We require a crystal, from 12 crystals of two elements, whose band gap is 3.83 eV (tolerance 0.20 eV). Each candidate is calculated in turn with Elk 10.4.9 at the LDA level. Relaxed structures from r2SCAN+D3(BJ) served as the starting point for these calculations. The mean atomic mass of each candidate is already known and is listed below.

```
candidate           mean atomic mass (u)
SbI3 (P6_3)                          126
CdSe (P6_3/mmc)                       96
SnTe2 (P6_3mc)                       125
ZrSe2 (P4_2/nmc)                      83
CdSe (zinc blende)                    96
PtS2 (CdI2 type)                      86
PdTe2 (CdI2 type)                    121
TiSe2 (Pa-3)                          69
CdSe (rock salt)                      96
TiTe2 (P6_3/mmc)                     101
InSe (C2/m)                           97
LiCl (CsCl type)                      21
```

For crystals of two elements, previous results indicate that the band gap is mostly smaller where the mean atomic mass is higher. The choice of the next candidate follows this trend.

SnTe2 was calculated first and gives 0.00 eV. Next comes TiSe2, chosen for its lower mean atomic mass of 69 u because the last result was too low, and it yields 0.00 eV. The value falls short of the target. We therefore moved to LiCl, whose mean atomic mass is lower at 21 u, and obtained 4.31 eV. Search closed after three runs. On the results to date and the rule used to guide the search, the required crystal should have a mean atomic mass between 21 u and 69 u. None of the candidates not yet tried falls within that range. The nearest result was that of LiCl, at 4.31 eV.